Which strain along [010] under uniaxial stress gives TiGe2 (Fddd) the wanted volume per atom

For TiGe2 (Fddd), the strain along [010] under uniaxial stress giving a volume per atom of 15.97 Å³ within 0.01 Å³ is sought by calculation (MACE-MPA-0, MACE 0.3.16). The calculations can be done at -0.75, 0, +0.75 and +1.5 % and at no other settings.

Initial setting +0.75 %. Result: 16.12 Å³. With the value too high, 0 % is taken next, since stretching a crystal usually gives it more volume. Obtained: 16.05 Å³. Straight-line estimate: -0.86 %. Next run at the nearest available setting, -0.75 %. Result 15.97 Å³. The target was 15.97 Å³, and this result is within tolerance. Done.